# Finding the pressure that gives CdGeAsN (P3m1) a chosen mean nearest-neighbour distance

The mean nearest-neighbour distance of CdGeAsN (P3m1) is to be brought to 2.087 Å, within 0.001 Å, by a suitable choice of pressure. The calculations use PBEsol in VASP. The choice is limited to 0, 1, 2 and 3 GPa, since these are the only settings at which runs can be made.

At 0 GPa, the first run yields 2.099 Å. It is known that pressure usually brings the atoms closer together. As the value obtained so far is too high, the search moves to 1 GPa, and the result there is 2.093 Å.

Following a straight line through the last two runs, the target lies near 2.0 GPa. The next run uses 2 GPa, the nearest setting, and gives 2.087 Å. The result lies within the tolerance, and the search stops here.